The runs below seek the biaxial strain in the (010) plane at which W3MoSi8 (Cmmm) has a volume per atom of 13.7 Å³, within 0.1 Å³. All of them were carried out with r2SCAN in VASP. Calculations in this data set can be run only at 0, +1.2, +2.4 and +3.6 %, and no intermediate settings are available.

The initial run is made at 0 % and gives 13.4 Å³.

The result up to here was too low. Given that stretching a crystal usually gives it more volume, the appropriate next setting was +1.2 %, and it gave 13.7 Å³. As this lies within the tolerance of the target, the search ended at this point.